Biaxial strain in the (11-20) plane needed for a chosen density in Cd3TeSeS (P3m1)

The aim here is to find the biaxial strain in the (11-20) plane at which Cd3TeSeS (P3m1) has a density of 5.612 g/cm³, give or take 0.008 g/cm³. Each run uses PBEsol in VASP 6.6.1. For this, the options are -3, -2, -1 and 0 %, with nothing outside that list.

Run one is at -1 % and comes out at 5.560 g/cm³. The value so far is too low. Since stretching a crystal usually lowers its density, the next run uses -2 %, which gives 5.616 g/cm³. This is close enough to 5.612 g/cm³, and the search ends. Interpolated between the runs, the precise target of 5.612 g/cm³ corresponds to about -1.93 %.